Finding the shear strain between [110] and [001] that gives Zn5TeSe4 (I-4m2) the wanted minimum direct gap

We look for the shear strain between [110] and [001] that gives Zn5TeSe4 (I-4m2) a minimum direct gap of 1.15 eV, within 0.01 eV, using AM05 calculations in SIESTA 5.4.2. Before these calculations, the structures had been relaxed with another method, r2SCAN. Runs can only be set up at the following settings: 0, +1.5, +3 and +4.5 %.

We start at +1.5 % and obtain 1.18 eV. At this point the result is too high, but one run cannot show the direction. A second run at +4.5 % yields 1.10 eV.

Taking a straight line through the last two points, the target falls at about +2.6 %. Running at the nearest setting, +3 %, gives 1.15 eV. With this, the result is within the tolerance and we stop after three runs.